This section concerns the thickness of a film with (100) faces needed for the density of states near the Fermi level of NbWSi4 (C2/m) to reach 0.44 states/eV per atom, within a tolerance of 0.02 states/eV per atom. I ran PBE calculations in VASP 6.6.1 at successive settings. Calculations can be carried out only at the following settings: 4, 8, 12.1 and 16.1 Å.

My first run used 12.1 Å and gave a value of 0.54 states/eV per atom. With the result above the target and no direction yet known, I tried 8 Å next, which gave 0.58 states/eV per atom. The change was in the wrong direction. Switching to 16.1 Å, on the other side, gave 0.45 states/eV per atom. This is close enough to 0.44 states/eV per atom to fall within the tolerance, so no further runs were needed.